## Controlling the volume per atom of MnRuP2 (P2_1/m) with the biaxial strain in the (100) plane

The question is at which biaxial strain in the (100) plane the volume per atom of MnRuP2 (P2_1/m) reaches 11.7 Å³, within 0.1 Å³. I answered it with rev-vdW-DF2 calculations in VASP. Only -4.5, -3, -1.5 and 0 % are available as settings for the runs.

Starting at 0 %, the result is 12.4 Å³. So far the value is too high. The next setting follows from the fact that stretching a crystal usually gives it more volume, which points to -3 %. Its result is 11.9 Å³. Linearly, the last two runs point to about -4.2 %. The nearest setting is -4.5 %, and the calculation there gives 11.7 Å³. The value is acceptably close to 11.7 Å³, so no further runs are needed.